The question is at which strain along [010] under uniaxial stress the volume per atom of Al2Ru (Fddd) comes to 13.83 Å³, within 0.01 Å³. It is settled by MACE-MPA-0 calculations run in MACE 0.3.16. We can run at -1.5, -0.75, 0, +0.75 and +1.5 %, nothing in between.

The first run, at +0.75 %, gives 13.89 Å³. Next run: -0.75 %, chosen because the value is too high and stretching a crystal usually gives it more volume. It gives 13.77 Å³. A straight line through the last two runs reaches the target at about 0.00 %. The nearest available setting is 0 %, which gives 13.83 Å³. The search ends with this run, as the result lies within the tolerance.